This example shows how to search 10 crystals of space group Cmc2_1 for a mean nearest-neighbour distance of 1.8539 Å, to within 0.0300 Å, by calculating the mean nearest-neighbour distance of one candidate at a time with SevenNet-l3i5+D3(BJ) in SevenNet 0.13.0.

The following table gives the mean atomic mass of each candidate. These values are already known.

\begin{tabular}{lr}
\hline
candidate & mean atomic mass (u) \\
\hline
Rb2S3 & 53 \\
HgBr2 & 120 \\
Ti2N2O & 28 \\
GaInO3 & 47 \\
Si2N2O & 20 \\
Ga2InN3 & 49 \\
MgZn2O3 & 34 \\
Cs2S3 & 72 \\
K2S3 & 35 \\
AlGaO3 & 29 \\
\hline
\end{tabular}

Among crystals of space group Cmc2_1, a higher mean atomic mass has mostly gone with a larger mean nearest-neighbour distance in earlier results, and this helps us decide what to try next.

The first candidate is Si2N2O. Its mean nearest-neighbour distance comes out as 1.6719 Å.

The result is below the target, so the next candidate should have a higher mean atomic mass. We choose K2S3, with 35 u, and get 2.5128 Å.

The last two results define a straight line that reaches the target at a mean atomic mass of about 23 u. Ti2N2O, with 28 u, is the closest of the remaining crystals, and it gives 1.8555 Å.

That is close enough to the target of 1.8539 Å, so the search ends with this crystal.